The question here is which strain along [11-20] under uniaxial stress gives WMoSe3S (P3m1) a density of 7.67 g/cm³, within 0.01 g/cm³, and we settled it with MACE-MPA-0+D3(BJ) calculations in MACE. Calculations are available only at -1.6, -0.8, 0, +0.8 and +1.6 %, so the answer is limited to these settings.

At 0 %, the starting point, the result is 7.70 g/cm³. The value so far is too high, and since stretching a crystal usually lowers its density, the next run moved to +1.6 %, which gave 7.63 g/cm³. By a linear estimate from the last two results the target lies near +0.69 %, so the next run was at +0.8 %, the closest available, giving 7.67 g/cm³. This is within the tolerance, which ends the search after three runs.